Calculations with PBE in GPAW 26.7.0 were used to find the share of Ca replaced by Mg at which the volume per atom of CaS (rock salt) came to 20.063 Å³, to within 0.300 Å³. Runs were available for 0, 25, 50, 75 and 100 %, and only for these.

The first run, at 25 %, gave 22.178 Å³.
Too high so far. The direction could not be told from one run, so a run at 75 % was added, which gave 19.426 Å³.
The target was enclosed by the runs at 25 % and 75 %. The next run, at 50 %, lay between them and gave 20.862 Å³.
Neither 50 % nor 75 % gave a result within the tolerance, although the target of 20.063 Å³ lay between their results and no available setting lay between them. The closest result was 19.426 Å³, for 75 %. A straight line between the two results reached the target at about 64 %.